Among 17 crystals of three elements, one with a minimum direct gap of 6.80 eV, within 0.30 eV, is wanted. The calculations are done with PBE+D3 in VASP 6.6.1, candidate by candidate. For the structure relaxation, PBEsol was used, which is not the method behind the values shown here.

For every candidate, the mean atomic mass is already known. It is given in the following table.

| candidate | structure | mean atomic mass (u) |
|---|---|---|
| InAlSb2 | P3m1 | 96.33 |
| Al3Ga2P5 | C2 | 37.53 |
| AlIn2Sb3 | Imm2 | 103.65 |
| K2Na3Cl5 | I4/mmm | 32.44 |
| Al3Ga2Sb5 | C2 | 82.92 |
| K4NaCl5 | I4/m | 35.66 |
| GeSnO4 | Cmmm | 42.56 |
| Cd4Se3S | Cm | 89.83 |
| Ge3SnO8 | Cmmm | 38.72 |
| Al3As2P | P3m1 | 43.63 |
| Ga3InAs4 | P-43m | 77.96 |
| Na3CuO2 | Ibam | 27.42 |
| AlGaO3 | Cm | 28.94 |
| LiAlO2 | R-3m | 16.48 |
| MgZnO2 | P3m1 | 30.42 |
| Rb4HCl3 | P4/mmm | 56.15 |
| BaCaF4 | R-3m | 42.23 |

The choice of candidate is guided by earlier results for crystals of three elements, in which a higher mean atomic mass mostly came with a smaller minimum direct gap.

First, we calculate Al3Ga2P5. The result is 2.09 eV. That is too low. Moving to a lower mean atomic mass, we take LiAlO2, whose mean atomic mass is 16.48 u. Its result is 6.59 eV. That is close enough to 6.80 eV, and the search among the crystals is complete.